Which of these 8 single layers that contain selenium has an electron affinity of 3.95 eV, within 0.05 eV? The electron affinity is calculated with vdW-DF-C09 in SIESTA 5.4.2, one candidate at a time.

Here is the mean nearest-neighbour distance for each candidate, taken from earlier calculations.

```
candidate	mean nearest-neighbour distance (Å)
Sn3Se2S4	2.6316
SrSbSe2F	2.6061
ZrHf2Se6	2.6692
In2SeS	2.5813
PtSe2	2.5363
WMoSe4	2.5496
MoSe2	2.5469
GeSe	2.5620
```

The choice is guided by earlier results for single layers that contain selenium, where the electron affinity is mostly larger when the mean nearest-neighbour distance is larger.

Starting with In2SeS, we get 4.49 eV. That is too high, so next comes a crystal with a smaller mean nearest-neighbour distance: MoSe2, at 2.5469 Å. It gives 3.93 eV. That matches the target of 3.95 eV, so the search ends here.